Searching crystals that contain nitrogen for a target band gap

Using SIESTA at the vdW-DF-C09 level, we looked for a crystal among 8 crystals that contain nitrogen whose band gap is 0.82 eV, within 0.09 eV, one calculation at a time. All structures were relaxed with r2SCAN before these calculations. The mean atomic mass is already known for each candidate:

| candidate | mean atomic mass (u) |
|---|---|
| Y2Sc3InN6 (C2/m) | 42.6 |
| Hf3C2N (C2/m) | 95.6 |
| Y2Al3InN6 (C2/m) | 38.1 |
| Zr2Hf4C5N (Cm) | 80.9 |
| Al5GaN6 (P3m1) | 24.1 |
| Ta2NbV3N6 (P-6) | 57.6 |
| Hf2GeN4 (Imma) | 69.4 |
| HfGe2N4 (spinel) | 54.3 |

Earlier results for crystals that contain nitrogen suggest that the band gap is mostly smaller where the mean atomic mass is higher, and the search uses this as a guide.

The search starts with Hf3C2N, giving 0.00 eV. The value is too low, so the next candidate, Zr2Hf4C5N, has a lower mean atomic mass (80.9 u). It yields 0.00 eV. The result is below the target, so we moved to Hf2GeN4, whose mean atomic mass is lower at 69.4 u. It gives 0.83 eV. So this is the one, and the search is complete after three runs.